This search runs through 11 sheets that contain selenium, one PBE+D3(BJ) calculation in GPAW at a time, until an interlayer binding energy of 0.360 J/m², within 0.010 J/m², turns up. The following table collects the layer spacing of each candidate, as known from earlier calculations.

| candidate | form | layer spacing (Å) |
|---|---|---|
| ZrTeSe | parallel, Se over Se | 6.3546 |
| WTeSe | parallel, Se over a hollow | 6.6798 |
| GaInSeS | parallel, Se over In | 8.0248 |
| BiSbTe2Se | parallel, Te over Te | 10.9310 |
| SnSeS | turned 180°, Se over Sn | 5.9876 |
| HfSe2 | turned 180°, Se over Se | 6.9753 |
| Bi2TeSe2 | turned 180°, Se over Bi | 9.8703 |
| In2SeS | turned 180°, Se over In | 8.2656 |
| BiSbTeSe2 | turned 180°, Se over Se | 10.7886 |
| GaInTeSe | turned 180°, Te over Se | 9.0979 |
| MoSeS | turned 180°, S over Se | 6.7904 |

In earlier results for sheets that contain selenium, candidates whose layer spacing is larger mostly have an interlayer binding energy that is lower. This guides which one the search tries.

The first candidate is In2SeS, and its interlayer binding energy comes out at 0.289 J/m². Too low. We turn to MoSeS, whose layer spacing is smaller at 6.7904 Å, and obtain 0.356 J/m². The result meets the target of 0.360 J/m², so this crystal is the answer.